Among 9 crystals that contain iron, we search for one with a longitudinal speed of sound of 8.23 km/s, within 0.10 km/s, calculating each candidate in turn with PET-OMat-S in UPET. The following table collects the mean nearest-neighbour distance of each candidate, as known from earlier calculations.

| candidate | structure | mean nearest-neighbour distance (Å) |
|---|---|---|
| FePdPt2 | Pmmm | 2.6675 |
| La2CrFeO6 | Fm-3m | 2.1316 |
| FeCoPt2 | R-3m | 2.6685 |
| Fe2N3 | P-3m1 | 1.7012 |
| VFe7B4 | Cmm2 | 2.1506 |
| Fe2Ni9Pt | Cmmm | 2.4761 |
| MnFe3Co2Ni6 | Pm | 2.4729 |
| LiFe3Co3Ge4 | R3m | 2.4213 |
| ZrFe3Mo3Si6 | Cmm2 | 2.5104 |

Earlier data on crystals that contain iron suggest that the mean nearest-neighbour distance and the longitudinal speed of sound move apart: a larger mean nearest-neighbour distance mostly comes with a lower longitudinal speed of sound. The choice of candidates follows this. We begin with LiFe3Co3Ge4, which gives 5.47 km/s. That is too low, so we pick a crystal with a smaller mean nearest-neighbour distance: Fe2N3, with 1.7012 Å. It gives 8.18 km/s. This crystal fits the target, and the search finishes after two runs.